Which thickness of a film with (11-20) faces gives MgCd3Te2Se2 (P3m1) the ionisation energy I wanted

At what thickness of a film with (11-20) faces does MgCd3Te2Se2 (P3m1) reach an ionisation energy of 5.790 eV, within 0.020 eV? I worked it out with PBE calculations in GPAW. Keep in mind that I can only compute at 4.5, 6.8, 9 and 11.3 Å.

First I tried 9 Å. That gives 5.575 eV. The value is below the target, and with a single point I can't tell the direction, so I tried 6.8 Å next, which gives 5.599 eV. The last step helped but wasn't enough, so I went further to 4.5 Å, which comes out at 5.786 eV. Since this is within the tolerance, I ended the search here.